## Finding the strain along [010] under uniaxial stress that gives Nb2AsP (Pc) its wanted volume per atom

Calculations with PBE in VASP 6.6.1 tell us at which strain along [010] under uniaxial stress the volume per atom of Nb2AsP (Pc) equals 16.89 Å³ within 0.01 Å³. Only the settings 0, +0.5, +1 and +1.5 % are available for a run, and the search stays within them.

A first run at +1 % returns 16.93 Å³. So far the value is too high. We know that stretching a crystal usually gives it more volume. This points to +0.5 % as the next setting, and it yields 16.88 Å³. That is close enough to the target of 16.89 Å³, and the search ends here. Between the runs, the value would equal 16.89 Å³ exactly at about +0.600 %.